### A search among crystals of space group R-3m that contain copper for a target Fermi velocity

This section searches 12 crystals of space group R-3m that contain copper for one whose Fermi velocity equals 3.73 ×10⁵ m/s, allowing a deviation of 0.30 ×10⁵ m/s. Each candidate is calculated separately in the unnamed plane-wave code with PBEsol.

Previous calculations have established the mean nearest-neighbour distance of each candidate. The table below presents these values.

```
candidate  mean nearest-neighbour distance (Å)
CuAuTe2                                  2.744
ZrCu                                     2.806
TiCu                                     2.659
CuW                                      2.676
MgCuO2                                   2.099
FeCu                                     2.475
NiCuO2                                   1.843
CuAuO2                                   1.886
InCuTe2                                  2.817
CuMo                                     2.641
CuSbTe2                                  2.839
InCuSe2                                  2.650
```

Earlier results for crystals of space group R-3m that contain copper show that those with a larger mean nearest-neighbour distance mostly also have a higher Fermi velocity. This tendency guides the choice of candidates here.

The first candidate is InCuTe2, with a Fermi velocity of 6.65 ×10⁵ m/s. Since the result exceeds the target, the next candidate is chosen with a smaller mean nearest-neighbour distance. This is MgCuO2, with a mean nearest-neighbour distance of 2.099 Å, and its calculation yields 1.28 ×10⁵ m/s. Drawing a straight line through the two most recent results, the target corresponds to a mean nearest-neighbour distance of roughly 2.427 Å. Among the candidates left, FeCu, with 2.475 Å, lies closest, and its calculation gives 3.72 ×10⁵ m/s. This crystal is therefore the one that was sought, and the search ends after three runs.